This page records a search among 12 films with (001) faces that contain silicon for a density of states near the Fermi level of 0.76 states/eV per atom, with a tolerance of 0.01 states/eV per atom. Each candidate is calculated in turn with PBEsol in SIESTA.

Earlier calculations give the following mean nearest-neighbour distances for the candidates.

```
candidate	crystal structure	film	mean nearest-neighbour distance (Å)
Ti2Ru2SiC(001)	–	7 Å, C at the surface	2.18
TiTaNi2Si4(001)	–	10 Å, Ta at the surface	2.35
HfTiSi4(001)	–	9 Å, Hf at the surface	2.56
Ti2AlRu2Si(001)	–	7 Å, Al at the surface	2.45
SrLa3Si4(001)	–	12 Å, Sr at the surface	2.76
TiNiSi2(001)	–	10 Å, Ti at the surface	2.35
TiSi(001)	Pnma	9.9 Å	2.46
ZrTiSiGe(001)	P2_1/m	13.6 Å	2.55
LaSi(001)	–	12 Å, La at the surface	2.77
La3YSi4(001)	–	12 Å, Y at the surface	2.76
TiSi2(001)	–	9 Å, Ti at the surface	2.50
Zr2PtSi(001)	–	8 Å, Si at the surface	2.70
```

Earlier results for films with (001) faces that contain silicon show that those with a larger mean nearest-neighbour distance mostly have a higher density of states near the Fermi level, which guides the choice. Starting with SrLa3Si4(001), the result is 0.83 states/eV per atom. The result is too high. Choosing a smaller mean nearest-neighbour distance, we take Zr2PtSi(001), whose mean nearest-neighbour distance is 2.70 Å, and get 0.89 states/eV per atom. With Zr2PtSi(001), the result moves further from the target rather than closer, so the mean nearest-neighbour distance alone cannot guide the search. We keep going. Since the value is too high, a crystal with a smaller mean nearest-neighbour distance comes next. That is TiSi2(001), at 2.50 Å, and it yields 0.77 states/eV per atom. This crystal is the one sought, which ends the search after three runs.